At which pressure does the density of Al2GaAs3 (Cmcm) reach 4.333 g/cm³, within 0.020 g/cm³? We answer this with PBE calculations in GPAW 26.7.0. Keep in mind that runs exist for 0, 2, 4, 6 and 8 GPa only.

The first run, at 0 GPa, gives 4.199 g/cm³. We move to 2 GPa, since the value so far is too low and pressure raises the density. This run gives 4.335 g/cm³. This is within the tolerance, so the search ends here. For exactly 4.333 g/cm³, interpolating between the runs gives a setting of about 1.97 GPa.